The question is at which biaxial strain in the (010) plane the in-plane stress of Te2H3C4NO (P-1) reaches 0.49 GPa, within 0.07 GPa. Calculations with rVV10 in the unnamed code answer it. Runs are available only at -2, -1, +1 and +2 %.

The first setting is +1 %. It gives 0.28 GPa.

The last result was too low. The next setting was chosen on the side indicated by a known effect. That effect is that more stretching needs more tensile stress. With +2 %, the value is 0.47 GPa. The search finished after two runs. The last result is within the tolerance.